Target: Debye temperature of 716 K, within 10 K, among 10 crystals of space group C2/m that contain oxygen. Method LDA, program unnamed, one candidate per run. For reference, the volume per atom of each candidate, known from previous calculations, is tabulated here.

| candidate | volume per atom (Å³) |
|---|---|
| V2Mn2O7 | 11.5 |
| CrAuO2 | 11.1 |
| Ga3InCu4O8 | 11.2 |
| LaScO3 | 13.8 |
| NaCrO2 | 9.5 |
| Ca2HfSnO6 | 12.3 |
| LiCrO2 | 8.1 |
| V2Cd2O7 | 13.4 |
| HfSnPb2O6 | 13.2 |
| HfCd2SnO6 | 12.0 |

Earlier results for crystals of space group C2/m that contain oxygen show that those with a larger volume per atom mostly have a lower Debye temperature. This trend, which holds for crystals of space group C2/m that contain oxygen, was used to guide the choice.

Starting with LaScO3, a Debye temperature of 394 K is obtained.

The value falls short of the target. A smaller volume per atom is chosen, that of NaCrO2 (9.5 Å³), giving 678 K.

This is too low, so a crystal with a smaller volume per atom is taken next: LiCrO2, with 8.1 Å³. It gives 718 K.

This result meets the target of 716 K, so the crystal sought has been found, after three runs.